## Which biaxial strain in its plane gives VReS4 (single layer) the wanted band gap?

The question here is at which biaxial strain in its plane the band gap of VReS4 (single layer) reaches 1.79 eV, within 0.05 eV. Calculations with GLLB-SC in GPAW 26.7.0 answer it. The crystal structures themselves had been relaxed beforehand with a different method, r2SCAN. One thing to be aware of is that the setting cannot be varied freely. Runs are possible at -2, -1, 0, +1 and +2 % and at no other values.

The first run, at 0 %, gives 1.56 eV.
That lies below the target, and from one run there is no way to know the right direction. So I checked +1 %, and it gives 1.33 eV.
The last two points, joined by a straight line, hit the target at about -1.0 %. The nearest setting to that is -1 %, which comes out at 1.81 eV.
That is close enough: -1 % gives 1.81 eV, and the target of 1.79 eV is met after three runs.

So you can follow the steps, I have put all the runs in a table in the order they were made.

```
strain (%)  band gap (eV)
0                    1.56
1                    1.33
-1                   1.81
```